**Screening crystals with the rock-salt structure by degree of spin polarisation near the Fermi level**

The question is which of 13 crystals with the rock-salt structure reaches a degree of spin polarisation near the Fermi level of 92.19 %, within 3.00 %. I compute the candidates one by one with PBE in FLEUR. Before these calculations, the structures were relaxed with PBEsol.

Each candidate's mean atomic mass is known beforehand and appears below.

```
candidate  mean atomic mass (u)
MnS                       43.50
FeAs                      65.38
MnN                       34.47
CeTe                     133.86
GdP                       94.11
CrP                       41.48
GdC                       84.63
VSe                       64.96
GdN                       85.63
DyAs                     118.71
CoO                       37.47
HoAs                     119.93
CrN                       33.00
```

Among crystals with the rock-salt structure, those with a higher mean atomic mass have mostly shown a higher degree of spin polarisation near the Fermi level in earlier results. I relied on this when selecting candidates. Starting with CrP, I obtain a degree of spin polarisation near the Fermi level of 39.45 %. The last result falls short, so I turn to DyAs, whose mean atomic mass of 118.71 u is higher. This gives 98.05 %. Since the value is above the target, I choose GdP, whose mean atomic mass is lower at 94.11 u. Its result is 40.36 %. The search ends here with no match. Judging by what I have computed and by the rule I followed, the mean atomic mass should lie between 94.11 u and 118.71 u. Among the candidates I have not yet tried, none lies there. Of all the crystals I did compute, DyAs came closest, with 98.05 %.